# A search of crystals of the NiAs type for a given density

The target is a density of 6.2 g/cm³, within 0.2 g/cm³, among 11 crystals of the NiAs type. Calculations with r2SCAN in VASP were done for one candidate at a time. The mean atomic mass was already available for all the candidates and is listed below.

| candidate | mean atomic mass (u) |
|---|---|
| SiC | 20.05 |
| SnSe | 98.84 |
| NaI | 74.95 |
| CdTe | 120.00 |
| InP | 72.90 |
| PdTe | 117.01 |
| KCl | 37.27 |
| AlN | 20.49 |
| ZrB | 51.02 |
| RhBi | 155.94 |
| TiSe | 63.42 |

Earlier results for crystals of the NiAs type show that those with a higher mean atomic mass mostly have a higher density, and this was used to guide the choice of candidates.

The search started with RhBi, giving a density of 12.3 g/cm³.

Since the result is too high, I moved to TiSe, whose mean atomic mass is lower at 63.42 u, and this gives 6.1 g/cm³.

This is close enough to 6.2 g/cm³ to meet the tolerance, so this crystal is the one that was wanted.